**Screening of crystals that contain zirconium by formation energy**

One candidate at a time, PBE calculations in VASP 6.6.1 are used to find which of 10 crystals that contain zirconium reaches a formation energy of -2.2196 eV/atom, to within 0.0700 eV/atom. The mean atomic mass, already known, is listed for each candidate:

```
candidate,structure,mean atomic mass (u)
Zr2TiPb3O9,P3m1,66.39
Zr3Fe4Si4,Immm,55.40
ZrTaB2,R-3m,73.45
ZrSn3S8,R-3m,58.65
ZrSiGe2O8,Amm2,32.71
Zr2SiGe,Pmmm,70.79
KZr2BiSe6,P4/mmm,90.44
Zr2NbSnTe8,P2/m,117.91
Zr4MoN5,R-3m,53.09
ZrCoAs,P-42m,75.03
```

The selection was guided by earlier results for crystals that contain zirconium, according to which those with a higher mean atomic mass mostly have a higher formation energy.

For ZrTaB2, taken first, the formation energy is found to be -0.5544 eV/atom.

Since the result is too high, ZrSiGe2O8 follows, its mean atomic mass being lower at 32.71 u. It gives -2.1737 eV/atom.

This matches the target within the tolerance, and the search ends with this crystal.